Out of 13 films that contain tellurium, I wanted one whose ionisation energy came to 4.509 eV within 0.050 eV. I ran PBEsol calculations in SIESTA 5.4.2, one candidate after another. For each candidate, the band gap from earlier calculations is shown in the table.

```
candidate          crystal structure    film  band gap (eV)
Cd2TeSe(100)                  P4/nmm   8.3 Å          0.978
Ge3SnTe4(010)                     Cm   6.3 Å          0.403
ScCoTe(110)             half-Heusler   4.2 Å          0.282
TeSe5(100)                        C2  15.8 Å          0.355
HfPt2TeSe5(010)                   Cm   3.8 Å          0.487
CdSnTeSe(11-20)                  R3m   6.4 Å          1.382
NaScTeS(11-20)                   R3m   6.0 Å          0.907
YTeF(11-20)                     R-3m   4.1 Å          1.845
PdTeSe(11-20)                   P3m1   3.9 Å          0.155
Ge3Te2S(010)                      Cm   8.1 Å          0.748
GePb4Te4Se(11-20)                R3m   4.4 Å          1.055
GeTe(001)                  rock salt   4.3 Å          0.520
Cs2TeCl6(111)                  Fm-3m   6.0 Å          2.560
```

I relied on a trend seen in earlier results for films that contain tellurium: a larger band gap mostly came with a higher ionisation energy.

First I calculated GeTe(001). Its ionisation energy was 4.376 eV. That was too low, so I took a crystal with a larger band gap next: NaScTeS(11-20), with a band gap of 0.907 eV. It gave 4.446 eV. A straight line through the last two results put the target at a band gap of about 1.255 eV. Of the crystals left, CdSnTeSe(11-20) came nearest (1.382 eV), and it gave 4.889 eV. Joining the last two results with a straight line gave about 0.975 eV for the band gap needed. I picked Cd2TeSe(100) (0.978 eV), the nearest one left, and got 4.827 eV. After four runs, I stopped the search with nothing found. The target was 4.509 eV. The results and the search rule put the wanted band gap between 0.907 eV and 0.978 eV, and no candidate left untried had a band gap there. The nearest we got was NaScTeS(11-20), with 4.446 eV.